### Picking, from crystals that contain nitrogen, a crystal with a chosen minimum direct gap

We are given 12 crystals that contain nitrogen and need one with a minimum direct gap of 4.289 eV, to within 0.100 eV. Candidates are calculated one by one using HSE06@PBE in GPAW. These values were computed on structures relaxed beforehand with PBEsol.

The mean atomic mass of each candidate is already known and listed below.

```
candidate           mean atomic mass (u)
Al2Ga3InN6 (P3m1)                     38
Li2ZrN2 (P-3m1)                       27
ZrHf2Si2GeN8 (C2)                     49
Al2GaIn3N6 (P31m)                     46
YAl3N4 (Pm)                           28
SiC2N4 (Pm)                           15
SiGeSn2N4 (Pmc2_1)                    49
Zr3Ge3N8 (R3)                         43
Al5GaN6 (P31m)                        24
HfSi4GeN8 (Pm)                        34
SiGe4SnN8 (R3m)                       39
B2PN (Cm)                             17
```

To guide the choice, we use a trend from earlier results for crystals that contain nitrogen: those with a higher mean atomic mass mostly have a smaller minimum direct gap.

For SiGe4SnN8, the first candidate, the result is 3.212 eV. To bring the value up, the next candidate has a lower mean atomic mass: YAl3N4 (28 u). It returns 4.265 eV. With this crystal the search ends after two runs.